We look for the biaxial strain in the (0001) plane that gives ZnO (wurtzite) a mean nearest-neighbour distance of 1.987 Å, within 0.001 Å. Each run is a PET-MAD-S 1.6 calculation in UPET. Runs were possible at a fixed set of settings only. These were 0, +1.2, +2.4 and +3.6 %.

At 0 %, the calculation gives 1.969 Å. The search tries +1.2 % next and gets 1.978 Å. The reason for this choice is simple. The value was too low, and stretching a crystal usually moves its atoms apart.

A straight line through the last two runs hits the target at about +2.4 %. The nearest available setting is +2.4 %. It gives 1.987 Å. This is close enough to the target of 1.987 Å. The search stops after three runs.